# Finding the biaxial strain in the (10-10) plane that gives WO3 (P6/mmm) the wanted mean nearest-neighbour distance

Task: find the biaxial strain in the (10-10) plane at which the mean nearest-neighbour distance of WO3 (P6/mmm) reaches 1.9103 Å, within 0.0020 Å. We answer this with SevenNet-0 calculations in SevenNet. Pick the setting from this list: -3, -2, -1 and 0 %. Other values cannot be run.

The search starts at 0 %, with a result of 1.9329 Å. With -2 % we get 1.9091 Å. We chose this setting because the last value was too high and stretching a crystal usually moves its atoms apart. We are close enough to 1.9103 Å now, so we stop. In total we made two runs. By interpolation between the runs, the value 1.9103 Å lies at about -1.90 %.